The search seeks, among 11 crystals that contain gold, one with an elastic constant C44 of 11.6 GPa to within 1.0 GPa, calculating each candidate in turn with MACE-MPA-0+D3(BJ) in MACE.

The table lists the volume per atom of each candidate as obtained in earlier calculations.

\begin{tabular}{lr}
\hline
candidate & volume per atom (Å³) \\
\hline
Li7Au2N3 (R-3m) & 11.2 \\
Rb3AuO2 (R-3c) & 25.0 \\
NaLaAu4O8 (I-4) & 13.7 \\
ZrCdAu6S6 (R3) & 23.2 \\
KLaAu4O8 (I-4) & 14.3 \\
CsLaAu4O8 (I-4) & 15.2 \\
AlGaAu2O4 (R-3m) & 11.7 \\
LiAuO (I4/mmm) & 13.1 \\
NbAu3Te3Se (R3m) & 27.4 \\
NbAu3Se4 (P-43m) & 25.9 \\
Au2HgSiTe4 (I-42m) & 30.5 \\
\hline
\end{tabular}

In earlier results for crystals that contain gold, those with a larger volume per atom mostly showed a lower elastic constant C44. Candidates are chosen with this in mind.

The first calculation, of Li7Au2N3, yields 27.1 GPa. To lower the result, ZrCdAu6S6, with a larger volume per atom of 23.2 Å³, is calculated next: 15.8 GPa. The last two results, joined by a straight line, point to a volume per atom near 27.7 Å³. Among those left, NbAu3Te3Se at 27.4 Å³ is closest, and it gives 15.9 GPa. The value for NbAu3Te3Se runs against the expected trend, and volume per atom alone does not determine the outcome. To lower the result, Au2HgSiTe4, with a larger volume per atom of 30.5 Å³, is calculated next: 11.8 GPa. The search ends here, as this crystal fulfils the requirement.